**The volume per atom of V4CN3 (P3m1) as a function of strain along [11-20] under uniaxial stress**

The question for V4CN3 (P3m1) is at which strain along [11-20] under uniaxial stress its volume per atom reaches 10.99 Å³, within 0.01 Å³. We answer it with PBE calculations in CP2K. Runs exist for -2.25, -1.5, -0.75 and 0 % and for no other settings, so the question has to be answered on this grid.

We start at −0.75 % and obtain 10.96 Å³.
As stretching a crystal usually gives it more volume, and the present value is too low, the search moves towards 0 %. With this setting we obtain 10.99 Å³.
This agrees with the target within the tolerance, which concludes the search.